Which pressure puts the volume per atom of Ge2SnPb5C4 (P3m1) at 20.73 Å³, allowing 0.03 Å³ either way? Runs with PBEsol in VASP 6.6.1 provide the answer. Runs were possible at a fixed set of values, namely 0, 0.5, 1 and 2 GPa.

At 0 GPa, the first calculation yields 21.36 Å³. A known effect guides the next step: pressure lowers the volume per atom. The value so far is too high. So the search moves to 1 GPa. That run gives 21.03 Å³.

The last two runs define a straight line. It hits the target at roughly 1.91 GPa. At 2 GPa, the nearest setting, the value is 20.75 Å³. That is within the tolerance, so the search ends here.

The runs are gathered in the table that follows. Their order matches the order in which they were made.

```
pressure (GPa),volume per atom (Å³)
0,21.36
1,21.03
2,20.75
```